The biaxial strain in the (001) plane at which the volume per atom of PbTe (rock salt) reaches 34.628 Å³, within 0.100 Å³, is sought by calculations with WC in GPAW 26.7.0. The available settings are limited to -2, -1, 0, +1 and +2 %.

The initial calculation is performed at 0 % and yields 33.284 Å³.
Because stretching a crystal usually gives it more volume, and the value so far is too low, the search was moved to +1 %. A value of 33.927 Å³ was found.
A straight line through the last two runs reaches the target at about +2.1 %. The nearest available setting, +2 %, gives 34.574 Å³.
The tolerance is met, and the search is concluded after three runs.

The runs described above are collected in the following table in chronological order.

| strain (%) | volume per atom (Å³) |
|---|---|
| 0 | 33.284 |
| 1 | 33.927 |
| 2 | 34.574 |